Finding the share of F replaced by H that gives NaF (rock salt) the wanted shear modulus

We want to find the share of F replaced by H that brings the shear modulus of NaF (rock salt) to 30.01 GPa, within 0.60 GPa. The shear modulus is calculated with PET-OMAD-S, using UPET. Only the settings 0, 25, 50, 75 and 100 % can be used for the calculations.

At 75 %, the first calculation gives 23.89 GPa. The value is too low, and a single run does not indicate the direction. A second run at 100 % therefore follows, and it gives 18.23 GPa. The straight line through the last two points crosses the target at about 48 %. Running at 50 %, the closest available setting, gives 26.86 GPa. From the last two runs, a linear estimate places the target near 32 %. The run at 25 %, the nearest available setting, gives 29.84 GPa. That is within the accepted range of the target, so the search finishes here.